### Which pressure gives K2MgCrF6 (I4/mmm) the wanted lattice parameter c

At which pressure does the lattice parameter c of K2MgCrF6 (I4/mmm) reach 8.35 Å, within 0.03 Å? We answer this with PBE calculations in VASP. The available runs cover 0, 2.5, 5 and 10 GPa and no other settings.

The first run, at 0 GPa, gives 8.92 Å. The value so far is too high. Since pressure usually shortens the lattice parameters, the search moves to 2.5 GPa, which gives 8.70 Å. The last two runs, joined by a straight line, point to roughly 6.5 GPa. At 5 GPa, the nearest available setting, the result is 8.55 Å. A straight line through the two latest results meets the target near 8.3 GPa, so the next run uses 10 GPa and returns 8.33 Å. This value falls within the tolerance, and the search concludes.

The following table collects every run from this report in the order of execution.

| pressure (GPa) | c (Å) |
|---|---|
| 0 | 8.92 |
| 2.5 | 8.70 |
| 5 | 8.55 |
| 10 | 8.33 |